Calculations with PBEsol in VASP 6.6.1 determine the share of Ba replaced by Sr that brings the mean nearest-neighbour distance of Ba3Si6N2O12 (P-3) to 1.771 Å within 0.001 Å. Only the settings 0, 33.3, 66.7 and 100 % are available for runs.

Run 1 at 66.7 %: 1.767 Å. The value is too low, and the direction is not yet known. A second run at 33.3 % gives 1.772 Å. The search is complete after two runs, as this result lies within tolerance.